The question is at which pressure the density of CoSi2 (fluorite) reaches 5.24 g/cm³, within 0.01 g/cm³. I answered it with r2SCAN calculations in VASP. Runs are restricted to the following settings: 0, 2, 4 and 6 GPa.

The first run, at 2 GPa, gives 5.15 g/cm³.

So far the value is too low. The next setting follows from the fact that pressure raises the density, which points to 6 GPa. Its result is 5.24 g/cm³. The value is acceptably close to 5.24 g/cm³, so no further runs are needed.